Candidates among crystals of space group I-42m for a required minimum direct gap

A minimum direct gap of 3.4 eV, to within 0.1 eV, is sought among 13 crystals of space group I-42m. One candidate at a time is calculated with PBE in VASP. Values of the formation energy are available for all candidates from earlier calculations. They are set out in the following table.

```
candidate   formation energy (eV/atom)
KLi2PS4                          -0.98
Zn2AlCuSe4                       -0.67
HfCu4S4                          -0.60
Na3PS4                           -0.84
Rb3NbSe4                         -1.06
LaScAl2O6                        -3.19
Rb3NbTe4                         -0.73
Ag3PS4                           -0.18
NaLaHf2O6                        -3.28
ZrAl2PbO6                        -2.56
RbZr2InO6                        -2.54
Rb3VSe4                          -0.98
Rb3TaSe4                         -1.07
```

In earlier results for crystals of space group I-42m, the formation energy and the minimum direct gap mostly change in opposite directions: a higher formation energy is accompanied by a smaller minimum direct gap. The choice of candidates follows this trend. Starting with RbZr2InO6, the result is 1.7 eV. The value falls short of the target. Next, NaLaHf2O6 is chosen for its lower formation energy (-3.28 eV/atom), and 4.0 eV is obtained. A straight line through the last two results puts the target at a formation energy of about -3.09 eV/atom. Of the remaining candidates, LaScAl2O6 comes nearest (-3.19 eV/atom) and gives 3.1 eV. On the basis of the results obtained and the rule by which the search was guided, the wanted crystal is expected to have a formation energy between -3.28 eV/atom and -3.19 eV/atom. No untried candidate falls within this range, and the search is therefore closed without a match. The closest result, 3.1 eV, was obtained for LaScAl2O6.